The aim is to identify the pressure for which the lattice parameter c of AlGa2AsP2 (P3m1) equals 9.493 Å to within 0.010 Å. This is addressed by calculations with Quantum ESPRESSO 7.5 at the PBEsol level. The set of settings for which runs are possible is limited to 0, 2, 4 and 6 GPa.

Starting at 4 GPa, the calculation yields 9.423 Å. It is known that pressure usually shortens the lattice parameters. With the value so far too low, 0 GPa was therefore calculated next, giving 9.565 Å.

Assuming a linear dependence between the last two points, the target would be reached at about 2.0 GPa. At 2 GPa, the nearest setting available, 9.491 Å is obtained. This is within the tolerance of the target, 9.493 Å, and the search was ended after three runs.